**Tuning the Debye temperature of YAs (rock salt) by share of As replaced by Bi**

This entry determines, by PET-OMAD-S calculations in UPET, the share of As replaced by Bi at which YAs (rock salt) attains a Debye temperature of 257.74 K within 6.00 K. I can only run calculations at the following settings: 0, 25, 50, 75 and 100 %.

At 0 % the result is 338.75 K. The first run used a setting at one end of the available range, and its result was too high. Only the settings on one side of it are left, so I run 25 % next. It gives 290.37 K. A linear estimate from the last two runs puts the target near 42 %. I run at 50 %, the closest available setting, and get 258.80 K. With this value inside the tolerance, the search is complete after three runs.